Which of these 9 single layers that contain chlorine reaches an electron affinity of 3.707 eV, to within 0.050 eV? Candidates were calculated one by one, PBEsol in VASP. The input structures are PBE-relaxed.

The band gap of each candidate is known from earlier calculations:

| candidate | band gap (eV) |
|---|---|
| MnZnCl4 | 1.8 |
| MgBeCl4 | 5.8 |
| MgMnZn2Cl8 | 2.1 |
| MgCdCl4 | 4.1 |
| ZnCd2Cl6 | 3.9 |
| LiBiCl4 | 2.8 |
| MgZnCl4 | 4.4 |
| Mg2ZnCl6 | 4.7 |
| Ca2ZnCl6 | 4.2 |

Previous results for single layers that contain chlorine say that a larger band gap mostly means a smaller electron affinity, at least within this group. The search relies on that.

I started with ZnCd2Cl6. Result: 4.031 eV.

Too high. Moving to a larger band gap, I ran MgZnCl4 (band gap 4.4 eV) and got 3.517 eV.

Linear estimate from the last two points: band gap about 4.2 eV. Nearest candidate left: Ca2ZnCl6 at 4.2 eV. Result: 3.689 eV.

That is close enough to 3.707 eV to be within the tolerance, so this crystal is the one sought.